The question here is at which strain along [001] under uniaxial stress the mean nearest-neighbour distance of Ca2CdGe (Fmmm) comes to 3.170 Å, to within 0.001 Å. Calculations with PBE in GPAW 26.7.0 are used to find it. Calculations can be run only at the settings -1, 0, +1 and +2 %.

At 0 %, the first calculation yields 3.183 Å. The result is too high. Physics helps with the next choice here: stretching a crystal usually moves its atoms apart. Following this, we move to -1 %, which gives 3.170 Å. The result is within the tolerance of the target value, so no further runs are needed. In total the search took two runs.